Task: find the biaxial strain in the (10-10) plane at which the minimum direct gap of AlN (wurtzite) reaches 4.12 eV, within 0.01 eV. We answer this with PBE calculations in Quantum ESPRESSO 7.5. Only the settings -2.4, -1.6, -0.8 and 0 % can be used for the runs.

The search starts at -2.4 %, with a result of 4.17 eV. The first setting was at the edge of the range. Its result is too high. The remaining settings all lie on one side of it. Next comes -0.8 %, which gives 4.07 eV. A straight line through the last two points crosses the target near -1.60 %. The closest setting we can run is -1.6 %. It gives 4.12 eV. The result is within the tolerance. The search is done.